Searching among crystals of two elements for a given density

Among 12 crystals of two elements, we seek one with a density of 10.38 g/cm³ (within 0.50 g/cm³). Candidates are calculated singly, with PBEsol in the unnamed code, until one meets this.

The table below gives the mean atomic mass of each candidate, which is known in advance.

```json
[
  {"candidate": "CaH2", "structure": "fluorite", "mean atomic mass (u)": 14.0},
  {"candidate": "Sn3N4", "structure": "I-43d", "mean atomic mass (u)": 58.9},
  {"candidate": "CdAg", "structure": "CsCl type", "mean atomic mass (u)": 110.1},
  {"candidate": "NbIn", "structure": "R-3m", "mean atomic mass (u)": 103.9},
  {"candidate": "Ti6C5", "structure": "C2/m", "mean atomic mass (u)": 31.6},
  {"candidate": "V2Al", "structure": "I4/mmm", "mean atomic mass (u)": 43.0},
  {"candidate": "MoO3", "structure": "P6/mmm", "mean atomic mass (u)": 36.0},
  {"candidate": "TiW3", "structure": "P4/mmm", "mean atomic mass (u)": 149.8},
  {"candidate": "SrLi", "structure": "CsCl type", "mean atomic mass (u)": 47.3},
  {"candidate": "HfCl2", "structure": "fluorite", "mean atomic mass (u)": 83.1},
  {"candidate": "Lu5Sn3", "structure": "P6_3/mcm", "mean atomic mass (u)": 153.9},
  {"candidate": "NbRe", "structure": "Cmme", "mean atomic mass (u)": 139.6}
]
```

For crystals of two elements, previous results indicate that the density is mostly higher where the mean atomic mass is higher. The search makes use of this when choosing the next crystal.

We start with TiW3. Its density is 16.01 g/cm³. The result is above the target. We therefore move to a lower mean atomic mass and take HfCl2 (83.1 u), which gives 7.17 g/cm³. The last two results, taken on a straight line, point to a mean atomic mass of about 107.3 u. We therefore take CdAg, whose mean atomic mass of 110.1 u is nearest, and obtain 10.12 g/cm³. The result fits the target, so this is the crystal in question. In all, three runs were made.